The task is to identify which of 13 crystals of three elements has a transverse speed of sound of 2.48 km/s within 0.20 km/s. Candidates are calculated one after another with optB88-vdW, using SIESTA.

The mean atomic mass of each candidate is already known and is listed in the following table.

| candidate | structure | mean atomic mass (u) |
|---|---|---|
| Pb4Se3S | Pm-3m | 137.22 |
| Ge2SeS | R-3m | 64.07 |
| AlBP2 | R3m | 24.93 |
| B2PN | P-4m2 | 16.65 |
| YAlN2 | P3m1 | 35.98 |
| CdHgS2 | P3m1 | 94.28 |
| CaTaO3 | cubic perovskite | 53.80 |
| GaBiO3 | cubic perovskite | 65.34 |
| Mg3Se2S | I-4m2 | 43.82 |
| ZnCd3O4 | Pm-3m | 58.33 |
| SrYPb6 | Fm-3m | 177.47 |
| CdSnP2 | I-42d | 73.27 |
| ZnSiN2 | R-3m | 30.37 |

The choice of the next candidate was guided by earlier results for crystals of three elements, according to which the transverse speed of sound mostly falls as the mean atomic mass rises.

For ZnCd3O4, the first candidate, the transverse speed of sound is calculated to be 2.80 km/s. With the result above the target, GaBiO3 is selected next for its higher mean atomic mass of 65.34 u. This yields 3.22 km/s. The result for GaBiO3 moved away from the target, contrary to the rule of thumb, so the mean atomic mass alone does not determine the outcome. The search is continued. As the value exceeds the target, a candidate with a higher mean atomic mass is chosen, namely CdSnP2 (73.27 u), which yields 2.45 km/s. As this value lies within the tolerance of the target, the search among the crystals was concluded with this candidate.